# Finding the share of In replaced by B that gives InAs (zinc blende) the wanted longitudinal speed of sound

Goal: find the share of In replaced by B at which InAs (zinc blende) has a longitudinal speed of sound of 4.376 km/s, give or take 0.100 km/s. Method: PET-OMAD-S in UPET. For this check, the available settings are 0, 25, 50, 75 and 100 %, so the answer has to come from one of those.

At 0 % the result is 4.003 km/s. First run: an extreme setting, and the value is too low. There is nothing further out in that direction, so the search moves the other way. 50 % gives 4.729 km/s.

A linear estimate gives about 26 %. The closest available setting is 25 %, with 4.386 km/s. That meets the target of 4.376 km/s within the tolerance. The search is finished.